**Finding a crystal with a set mean nearest-neighbour distance among crystals that contain copper**

Of 17 crystals that contain copper, we looked for one with a mean nearest-neighbour distance of 2.604 Å to within 0.020 Å, calculating the mean nearest-neighbour distance with PET-OMat-S in UPET for one candidate at a time. Each candidate's mean atomic mass, known beforehand, is listed here.

```json
[
  {"candidate": "LaCu4Pd (R3m)", "mean atomic mass (u)": 83.3},
  {"candidate": "In4CuPd (P4/mmm)", "mean atomic mass (u)": 104.9},
  {"candidate": "AlCuS2 (P6_3/mmc)", "mean atomic mass (u)": 38.7},
  {"candidate": "Ni2CuIr3 (P3m1)", "mean atomic mass (u)": 126.3},
  {"candidate": "AlNi2Cu (Pmm2)", "mean atomic mass (u)": 52.0},
  {"candidate": "CoCu3 (Pmm2)", "mean atomic mass (u)": 62.4},
  {"candidate": "In2CuO4 (I4/mmm)", "mean atomic mass (u)": 51.0},
  {"candidate": "Co3CuAg2Sn2 (Pmm2)", "mean atomic mass (u)": 86.7},
  {"candidate": "BeCu2S2 (I4/mmm)", "mean atomic mass (u)": 40.0},
  {"candidate": "MnAl2Cu (P4/mmm)", "mean atomic mass (u)": 43.1},
  {"candidate": "SrCu2Sb2 (P4/nmm)", "mean atomic mass (u)": 91.6},
  {"candidate": "CsCu2I3 (Cmcm)", "mean atomic mass (u)": 106.8},
  {"candidate": "CoCuAg2 (P-6m2)", "mean atomic mass (u)": 84.6},
  {"candidate": "Al4NiCu2Ir (Pmmm)", "mean atomic mass (u)": 60.7},
  {"candidate": "Li4CuAuSb2 (R3m)", "mean atomic mass (u)": 66.5},
  {"candidate": "Co5NiCu2 (P4/mmm)", "mean atomic mass (u)": 60.1},
  {"candidate": "LiCuS (half-Heusler)", "mean atomic mass (u)": 34.2}
]
```

Earlier results for crystals that contain copper showed that those with a higher mean atomic mass mostly had a larger mean nearest-neighbour distance, and this guided the choice.

1. The first candidate was LaCu4Pd, with a mean nearest-neighbour distance of 2.649 Å.
2. Since the result was too high, we chose Li4CuAuSb2, with a lower mean atomic mass of 66.5 u. It gave 2.758 Å.
3. The result for Li4CuAuSb2 moved away from the target, against the rule of thumb, so the mean atomic mass was not all that counted. The search went on. To bring the value down, we picked MnAl2Cu, with a lower mean atomic mass of 43.1 u, and obtained 2.596 Å.

That matched the target of 2.604 Å, so the search stopped after three runs.